A search was made among 12 crystals that contain boron for a Young's modulus of 385 GPa, within 10 GPa, with each candidate calculated in turn using PET-OMAD-S in UPET. Previously calculated values of the volume per atom for the candidates were as follows.

| candidate | structure | volume per atom (Å³) |
|---|---|---|
| GaInB2N4 | I-4 | 8.9 |
| B4AsPN2 | P-42m | 9.1 |
| GaB2SbN2 | Cm | 15.1 |
| Ta4BC | P4/nbm | 13.0 |
| MgSc3B8 | P6/mmm | 9.7 |
| HfAl3B8 | P6/mmm | 8.8 |
| Ga2InBAs4 | Pm | 21.5 |
| Ga3InB2Sb6 | P3m1 | 25.5 |
| In2BSb3 | I-4m2 | 28.2 |
| TiV2B6 | R-3m | 7.9 |
| AlBN2 | R3m | 8.2 |
| ScAl2B5As8 | Cm | 16.8 |

Earlier results for crystals that contain boron showed that those with a larger volume per atom mostly had a lower Young's modulus, and this guided the choice of candidates.

Starting with ScAl2B5As8, the calculation gave 110 GPa.

As the value fell short of the target, the next candidate was TiV2B6, whose volume per atom was smaller at 7.9 Å³. The result was 531 GPa.

A straight line through the last two results put the target at a volume per atom of about 11.0 Å³. Of the candidates left, MgSc3B8 came nearest, at 9.7 Å³, and it gave 379 GPa.

This crystal satisfied the requirement of 385 GPa, and the search closed after three runs.